Among 9 crystals of four elements, the one with a band gap of 4.26 eV, within 0.20 eV, is sought. Candidates are calculated one after another with HSE06, using Quantum ESPRESSO 7.5. Structural relaxation preceded these calculations and was performed with PBEsol.

The mean atomic mass of each candidate is already known and is listed below.

<table>
<tr><th>candidate</th><th>structure</th><th>mean atomic mass (u)</th></tr>
<tr><td>KNaNb2O6</td><td>Pmm2</td><td>34</td></tr>
<tr><td>Sr2HfTiO6</td><td>I4/m</td><td>50</td></tr>
<tr><td>CsRbZrF6</td><td>P3m1</td><td>47</td></tr>
<tr><td>KPCO</td><td>R3m</td><td>25</td></tr>
<tr><td>CdAg2SiS4</td><td>I-42m</td><td>61</td></tr>
<tr><td>K2CdSiS4</td><td>I-42m</td><td>43</td></tr>
<tr><td>Ba2ZrTiO6</td><td>P4/mmm</td><td>51</td></tr>
<tr><td>K2ZnC2O6</td><td>R-3m</td><td>24</td></tr>
<tr><td>ScAlSi2O7</td><td>C2</td><td>22</td></tr>
</table>

Earlier results for crystals of four elements show that a higher mean atomic mass mostly goes with a smaller band gap. This tendency guided the choice of candidates.

The first calculation, for ScAlSi2O7, yields a band gap of 6.69 eV. To lower the result, a candidate with a higher mean atomic mass is selected: KNaNb2O6 (34 u), giving 3.29 eV. The result lies below the target, so KPCO, whose mean atomic mass is lower at 25 u, is calculated next. It yields 4.29 eV. Its value lies within the tolerance, and it is thus the crystal sought.